## The pressure at which Nb (bcc) reaches a target lattice parameter a

Target: a lattice parameter a of 3.227 Å for Nb (bcc), within 0.003 Å, reached by adjusting the pressure. Method: PBEsol, in ABINIT 10.8.3. Within this protocol, a run can be made at each of 0, 4, 8 and 12 GPa, and at no setting outside this list.

Starting at 0 GPa, the result is 3.271 Å. Because pressure usually shortens the lattice parameters, a result that is too high tells us which side to search next. The protocol takes 8 GPa and obtains 3.227 Å. The result lies close enough to the target of 3.227 Å, and the search stops after two runs.